## Finding the pressure that gives HfNiSi (half-Heusler) a chosen band gap

At which pressure does the band gap of HfNiSi (half-Heusler) equal 0.761 eV, within 0.005 eV? Calculations with PBEsol in GPAW settle it. Settings are fixed in advance. They are 0, 4, 8 and 16 GPa, and runs are possible at these only.

The search starts at 0 GPa. The result is 0.723 eV. The first run used the setting at one end of the range. Its value was too low. Only settings on one side remain. The next run uses 4 GPa. It gives 0.750 eV. The value moved toward the target but stopped short. So the next run goes further, to 16 GPa. The result is 0.813 eV. The results at 4 GPa and 16 GPa bracket the target. So 8 GPa, which lies between, is tried next. It gives 0.776 eV. The target, 0.761 eV, sits between two neighbouring settings. These are 4 GPa and 8 GPa. Each result is outside the tolerance. 4 GPa gives the nearer value, 0.750 eV. Interpolating between them gives roughly 5.7 GPa.